### Search over share of Hf replaced by Zr for the target static permittivity of Hf3Si3N8 (R3)

At which share of Hf replaced by Zr does the static permittivity of Hf3Si3N8 (R3) reach 19.61, within 0.06? We answer this with PBEsol calculations in the unnamed code. The available runs cover 0, 33.3, 66.7 and 100 % and no other settings.

The first run, at 100 %, gives 20.83. Because the first run already sits at an extreme setting and its value is too high, the search can only move in one direction. The next run takes 33.3 % and yields 20.13. The result moves toward the target but falls short, so we continue to 0 % and obtain 19.65. With the result inside the tolerance around the target of 19.61, the search finishes after three runs.